The task in this entry is to find, among 12 crystals of three elements, one whose band gap is 2.00 eV within 0.10 eV. Each candidate is calculated separately with PBE0 in VASP. The structures used here had been relaxed beforehand with PBE+D3(BJ), not with the method of the calculations themselves. The mean atomic mass of each candidate is already known and is listed below.

| candidate | structure | mean atomic mass (u) |
|---|---|---|
| Bi4Se3S3 | P2/m | 116.9 |
| MgCd2Cl6 | P-31m | 51.3 |
| Ga3InSe4 | P3m1 | 80.0 |
| ScAuI4 | C2/m | 124.9 |
| Ga2TeS | P-6m2 | 74.8 |
| MoSeS | R3m | 69.0 |
| Ga3InS4 | P3m1 | 56.5 |
| ZrHf2Se6 | P-3m1 | 102.4 |
| BiSbTe3 | R3m | 142.7 |
| W4Se3S5 | P3m1 | 94.4 |
| Sb2SeS2 | Pnma | 77.3 |
| ZrSnCl8 | P2 | 49.4 |

In earlier results for crystals of three elements, crystals with a higher mean atomic mass mostly had a smaller band gap. I rely on this when picking the next candidate.

1. The first candidate is W4Se3S5, and its band gap comes out as 1.65 eV.
2. The result stays under the target, so the next candidate should have a lower mean atomic mass. For Ga3InSe4, with 80.0 u, I get 2.05 eV.

With this result the crystal matches the target, and I stop.